This part looks for a crystal among 12 crystals that contain arsenic whose effective hole mass is 0.28 mₑ, with a tolerance of 0.01 mₑ. Candidates are calculated one after the other with WC, using GPAW 26.7.0. A separate method, PBEsol, was used to relax the crystal structures before these calculations were made. The following table shows the band gap of the candidates, which is known from earlier calculations.

```
candidate   structure  band gap (eV)
Al2GaAsP2       I-4m2            1.4
AlGaInAs3          P1            0.6
Al3Ga2BAs6       P31m            0.6
Al2InAsP2        P3m1            0.7
In5AsP4           I-4            0.3
Ga2AsCl        Pmn2_1            0.9
Ga5AsP4           I-4            1.4
Al2GaAs3         P3m1            1.1
Al2BAsP2         P3m1            0.9
Al2Ga3AsP4         Cm            1.3
Sr4As2O        I4/mmm            1.1
Ga2InAs2P       I-4m2            0.4
```

For crystals that contain arsenic, previous calculations suggest that a larger band gap usually goes together with a larger effective hole mass. The search made use of this trend. Starting with In5AsP4, the effective hole mass comes out as 0.07 mₑ. The result lies below the target, so Al2BAsP2 is tried next, as its band gap is larger (0.9 eV). It gives 0.28 mₑ. This matches the target of 0.28 mₑ within the tolerance, so the search among the crystals ends here.